The density of WSi2 (P6_222) depends on the biaxial strain in the (11-20) plane. The setting at which it reaches 10.13 g/cm³, within 0.03 g/cm³, is located here by calculations with PBEsol in VASP. It should be understood that results can be obtained solely at -2, -1, 0, +1 and +2 %.

The first run, at 0 %, gives 9.97 g/cm³. At this stage the result is too low. It is known that stretching a crystal usually lowers its density, and the search therefore moves to -1 %, where the value is 10.12 g/cm³. This result agrees with the target of 10.13 g/cm³ within the tolerance, and the search ends after two runs.